### Which of the crystals of three elements has the wanted volume per atom

Aim: among 15 crystals of three elements, find one with a volume per atom of 10.011 Å³, within 0.800 Å³. Candidates are calculated one by one with SevenNet-l3i5 in SevenNet 0.13.0.

Known in advance for every candidate is its mean atomic mass, given here.

| candidate | mean atomic mass (u) |
|---|---|
| Hf3TiO8 (Pmm2) | 59.28 |
| Zn3CuO4 (Pm-3m) | 40.46 |
| AlGa6Sb7 (R3) | 92.69 |
| Fe3PdN (Pm-3m) | 57.59 |
| Hf2N2O (I4/mmm) | 80.20 |
| CsPbI3 (cubic perovskite) | 144.16 |
| MgIr2Si (Heusler) | 109.21 |
| In4Sb3N (P-43m) | 104.82 |
| Fe2MoB4 (Immm) | 35.84 |
| Pd2BC2 (I4/mmm) | 49.53 |
| TiNbMo (I4mm) | 78.91 |
| Al2NiRu (P2_1) | 53.43 |
| CsYO2 (P6_3/mmc) | 63.45 |
| AlInO3 (cubic perovskite) | 37.96 |
| YAg2P2 (I4/mmm) | 73.32 |

Among crystals of three elements, a higher mean atomic mass has mostly gone with a larger volume per atom in earlier results. The search uses this as a guide, within crystals of three elements.

First candidate: YAg2P2. It gives 19.041 Å³. Above the target, so the search moves to a lower mean atomic mass. Pd2BC2, with 49.53 u, gives 10.968 Å³. On a linear estimate the target needs a mean atomic mass of about 46.71 u. Among the remaining candidates, Zn3CuO4 is closest at 40.46 u. Its result is 10.009 Å³. This crystal is the one sought. The search is complete after three runs.